The elastic constant C33 of Sc (hcp) depends on the pressure, and PBEsol runs in VASP 6.6.1 are used to find where it reaches 124 GPa, within 1 GPa. The workflow accepts 0, 2, 4 and 6 GPa as settings and no others.

The initial run is made at 2 GPa and gives 115 GPa. This is too low, and one run does not show which way to go. A second run at 6 GPa gives 131 GPa. The linear estimate from the last two runs is about 4.2 GPa. The run at 4 GPa, the closest available setting, gives 124 GPa. This is within the tolerance of the target, and the search ends after three runs.